Among 16 crystals of space group P6/mmm, one with a formation energy of -0.33 eV/atom (tolerance 0.05 eV/atom) is sought. Candidates are calculated one by one using PBE in ABINIT.

The candidates and their mean nearest-neighbour distances, as obtained in earlier calculations, are listed here.

```
candidate  mean nearest-neighbour distance (Å)
Hf3NbB8                                 2.0349
LuAl5                                   2.7800
ZrB2                                    2.0697
VB2                                     1.9186
LuRu5                                   2.6618
ZrAl2                                   2.7092
LuNi5                                   2.4821
NbB2                                    2.0118
MgB2                                    2.0181
LuTi5                                   2.7756
WO3                                     1.9127
MoB2                                    1.9694
ScB2                                    2.0533
TiB2                                    1.9601
Al2Mo                                   2.6009
HfB2                                    2.0496
```

Guiding rule, from earlier results for crystals of space group P6/mmm: the mean nearest-neighbour distance and the formation energy mostly rise together, so a larger mean nearest-neighbour distance points to a higher formation energy. Starting with NbB2, the calculated formation energy is -0.73 eV/atom. Since the result is below target, ZrB2 is chosen for its larger mean nearest-neighbour distance of 2.0697 Å. It gives -1.02 eV/atom. The value for ZrB2 went the wrong way, which shows that mean nearest-neighbour distance is not all that counts. The search proceeds. Since the result is below target, Al2Mo is chosen for its larger mean nearest-neighbour distance of 2.6009 Å. It gives -0.14 eV/atom. Linear estimate from the last two points: mean nearest-neighbour distance about 2.4862 Å. The closest remaining candidate is LuNi5, at 2.4821 Å, which yields -0.32 eV/atom. This is the crystal that was looked for, and the search ends.